One at a time, 14 crystals that contain indium are examined with PET-OMAD-S in UPET to find a crystal whose maximum zone-centre phonon frequency without LO shift comes to 997.58 cm⁻¹, within 20.00 cm⁻¹. For each candidate, the volume per atom is already known from previous calculations:

```
candidate,volume per atom (Å³)
GaInSbN (P3m1),21.428
VInHg2As4 (I-4),25.858
In5BN6 (Cm),13.763
Al3Ga2In2As7 (I-4m2),24.281
YAlIn2N4 (I-4m2),12.143
ZnIn2SnN4 (Pm),14.522
ZnInPS (R3m),22.594
AlIn4Sb5 (I-4m2),33.421
CsInS2 (I-42d),31.316
AlGa2InSb4 (Pm),30.086
In2Rh (antifluorite),20.773
In2B3P5 (Imm2),15.995
LiIn2AgTe4 (I-4),32.685
GaIn2Se3 (P-3m1),23.275
```

Among crystals that contain indium, previous calculations indicate that a larger volume per atom usually goes with a lower maximum zone-centre phonon frequency without LO shift. This trend informs which candidate to examine next.

1. The first candidate is GaIn2Se3, whose maximum zone-centre phonon frequency without LO shift comes out as 137.26 cm⁻¹.
2. The last result lies below the target, which points to a crystal with a smaller volume per atom. In5BN6, at 13.763 Å³, produces 995.23 cm⁻¹.

With this value close to 997.58 cm⁻¹, the search has found its crystal after two runs.